This entry searches 13 crystals of space group Cm for an effective hole mass of 2.253 mₑ, allowing a deviation of 0.100 mₑ. Each candidate is calculated separately with PW91 in SIESTA 5.4.2.

Previous calculations have established the minimum direct gap of all candidates. The values are collected in the table that follows.

| candidate | minimum direct gap (eV) |
|---|---|
| MgZn3Cd2O6 | 0.7 |
| Ga4As3P | 0.4 |
| CdSn3O4 | 0.5 |
| Zn3CdO4 | 0.4 |
| Al3GaO6 | 3.7 |
| Cd4Te3Se | 0.4 |
| ScIn3O6 | 1.5 |
| Al4Ga2As5P | 1.1 |
| ScAl3O6 | 4.3 |
| MgCd3Se2S2 | 1.1 |
| Al4As3P | 1.8 |
| Al4In2As5P | 1.1 |
| MgZn3O4 | 1.4 |

For crystals of space group Cm, previous results indicate that the effective hole mass is mostly larger where the minimum direct gap is larger. The choice of the next candidate is based on this trend.

Starting with Ga4As3P, one obtains an effective hole mass of 0.070 mₑ. Since the value is too low, Al4As3P is calculated next, its minimum direct gap (1.8 eV) being larger. The result is 0.258 mₑ. This is too low, so a crystal with a larger minimum direct gap is taken next: Al3GaO6, whose minimum direct gap is 3.7 eV. It gives 3.506 mₑ. The search is concluded with a negative result. According to the results so far and the rule applied, the minimum direct gap of the sought crystal ought to lie in the interval from 1.8 eV to 3.7 eV. Every untried candidate lies outside it. The closest value recorded is 3.506 mₑ, for Al3GaO6.